# Finding a wanted mean nearest-neighbour distance among crystals that contain tellurium

I have 12 crystals that contain tellurium to choose from and want one with a mean nearest-neighbour distance of 2.717 Å, within 0.020 Å. The mean nearest-neighbour distance is calculated with PBE in GPAW, candidate by candidate.

For every candidate I already know the mean atomic mass, as the following table shows.

```
candidate          structure  mean atomic mass (u)
AuSn2SbTe5              P3m1                132.68
ZrTe                 WC type                109.41
In6Te2C3S                 Cm                 84.35
GeBi2Te4               I-4m2                143.00
ZnGeTe2                 R-3m                 98.30
Hf2TeS3                 Ima2                 96.79
Ge4Te3Se               Pm-3m                 94.04
ScFeTe3     cubic perovskite                 96.72
GaMo4Te8               F-43m                113.41
Ge4Sn3Te7               C2/m                109.99
Zn6Te2SeS3              P31m                 68.55
Cd4Te3Se                P3m1                113.93
```

For crystals that contain tellurium, earlier results suggest that the mean nearest-neighbour distance is mostly larger where the mean atomic mass is higher. I let this guide the search.

1. I begin the search with Hf2TeS3 and obtain a mean nearest-neighbour distance of 2.611 Å.
2. The result lies below the target. Next I take ZrTe, with a higher mean atomic mass of 109.41 u, and obtain 2.922 Å.
3. If I draw a straight line through the last two results, the target falls at a mean atomic mass of about 101.09 u. The closest remaining candidate is ZnGeTe2, at 98.30 u, and it yields 2.916 Å.

Here the search comes to an end with no crystal found. Everything I have computed, read together with the rule I followed, points to a mean atomic mass between 96.79 u and 98.30 u. None of the candidates I have left untried lies there. The closest value came from Hf2TeS3, with 2.611 Å.